Which pressure gives CoPtSi2 (Pm) the wanted volume per atom

Calculations with PBEsol in VASP 6.6.1 serve to determine the pressure at which CoPtSi2 (Pm) reaches a volume per atom of 12.751 Å³, within 0.030 Å³. Calculations can be carried out only at the following settings: 0, 3, 6 and 12 GPa.

A first run at 0 GPa yields 13.100 Å³. Physically, pressure lowers the volume per atom. The value so far being too high, the next run uses 3 GPa and produces 12.919 Å³. From a linear estimate through the last two runs, the target lies near 5.8 GPa. The run at 6 GPa, the closest available, gives 12.750 Å³. The search is complete, since this value is within the tolerance.